# Finding the share of Ti replaced by Nb at which TiB2 (P6/mmm) reaches a target maximum zone-centre vibration frequency

The question here is the share of Ti replaced by Nb at which the maximum zone-centre vibration frequency of TiB2 (P6/mmm) comes to 868.6 cm⁻¹, within 9.0 cm⁻¹. It is answered by calculations with PBEsol in Quantum ESPRESSO 7.5. Calculations can be done at 0, 33.3, 66.7 and 100 % and at no other setting.

The first value, obtained at 0 %, is 909.8 cm⁻¹. A value that is too high at the outermost setting leaves a single direction open. The search therefore continues with 33.3 % and obtains 894.6 cm⁻¹. A straight line through the two latest results crosses the target near 90 %. The closest available setting is 100 %, and it yields 810.9 cm⁻¹. A linear estimate from the last two runs puts the target at about 54 %. The nearest available setting, 66.7 %, gives 848.1 cm⁻¹. The search ends without a setting within the tolerance. Between 33.3 % and 66.7 %, which are adjacent, the result crosses 868.6 cm⁻¹, and 66.7 % comes closest with 848.1 cm⁻¹. Interpolating linearly between them gives roughly 52 %.